### Searching among crystals that contain gallium for a chosen mean nearest-neighbour distance

We look for a crystal with a mean nearest-neighbour distance of 1.7392 Å, within 0.0200 Å, among 16 crystals that contain gallium. Each candidate is calculated separately with PBEsol+D3, using SIESTA. The mean atomic mass of each candidate is known beforehand and appears in the table below.

| candidate | structure | mean atomic mass (u) |
|---|---|---|
| MgGaInO4 | R3m | 39 |
| GaAlP2 | Cm | 40 |
| Al2Ga2Se3S | P3m1 | 58 |
| Al2Ga3P5 | R3m | 42 |
| AlGaIn2Se6 | P-6m2 | 80 |
| Ga3AsP2 | Imm2 | 58 |
| AlGaIn2O6 | P-6m2 | 42 |
| Ga2In2Se3S | P3m1 | 80 |
| GaBP2 | P3m1 | 36 |
| Ga4Se3S | P3m1 | 68 |
| Ga5Sb4As | I-4 | 91 |
| Ga2TeSe | P-6m2 | 87 |
| GaAs | wurtzite | 72 |
| Ga3BN4 | P-43m | 35 |
| Ga3SbAs2 | I-4m2 | 80 |
| GaInAsP | Cm | 73 |

The search is guided by a trend seen in earlier results for crystals that contain gallium, where a higher mean atomic mass mostly comes with a larger mean nearest-neighbour distance.

For Ga2TeSe, the first candidate, the result is 2.5026 Å. To bring the value down toward the target, we move to a lower mean atomic mass with Ga3BN4, whose mean atomic mass is 35 u. Its result is 1.7469 Å. This is the crystal the search was looking for, so no further candidates need to be checked.